Tuning the Fermi velocity of Ru (hcp) by pressure

Calculations with LDA in GPAW 26.7.0 were used to determine at which pressure the Fermi velocity of Ru (hcp) came to 7.376 ×10⁵ m/s, within 0.010 ×10⁵ m/s. The calculations were restricted to the settings 0, 3, 6 and 9 GPa, and no other values were accessible.

A first run was made at 0 GPa and gave 7.227 ×10⁵ m/s. At the outermost setting the value was too low. This left the settings on one side only, and of these 6 GPa was taken next. It gave 7.382 ×10⁵ m/s. Since this fell within the tolerance, the search stopped after two runs.